# Search of crystals that contain carbon for a set value of minimum optical phonon frequency

A minimum optical phonon frequency of 117.6 cm⁻¹, to within 3.0 cm⁻¹, is sought among 10 crystals that contain carbon. Each candidate in turn is calculated with PBE in VASP. The table below gives the bulk modulus of each candidate, taken from earlier calculations.

| candidate | structure | bulk modulus (GPa) |
|---|---|---|
| Nb2CN | P4/mmm | 305.5 |
| SiSnC2 | P3m1 | 157.2 |
| Ge2CSO | Cc | 46.3 |
| Hf3CN2 | P-3m1 | 252.3 |
| SiSnC2 | R3m | 157.6 |
| Zr2HfCN2 | I4mm | 246.2 |
| Si3C | P3m1 | 107.8 |
| NbVC2 | P4/mmm | 295.6 |
| CdNi3C | Pm-3m | 184.6 |
| Hf3TiCN3 | P4mm | 253.9 |

The choice is guided by earlier results for crystals that contain carbon: within that group, those with a higher bulk modulus mostly show a higher minimum optical phonon frequency.

The first candidate is CdNi3C, with a minimum optical phonon frequency of 125.0 cm⁻¹.

Too high, so the search moves to a lower bulk modulus. SiSnC2 (R3m), at 157.6 GPa, yields 117.7 cm⁻¹.

The crystal sought has therefore been found, after two runs.